The question addressed here is at which biaxial strain in the (10-10) plane the volume per atom of ZnCO3 (R-3c) equals 9.681 Å³ to within 0.020 Å³. Calculations with PBE in VASP are used to answer it. The available runs are restricted to the settings -3, -2, -1 and 0 %.

The initial run is made at 0 % and gives 9.813 Å³. The last value was too high. Because stretching a crystal usually gives it more volume, the search continued at -2 %, where the value is 9.575 Å³. A straight line through the last two runs reaches the target at about -1.1 %. The nearest available setting is -1 %, which gives 9.693 Å³. The result agrees with the target of 9.681 Å³ within the tolerance, so no further run is needed.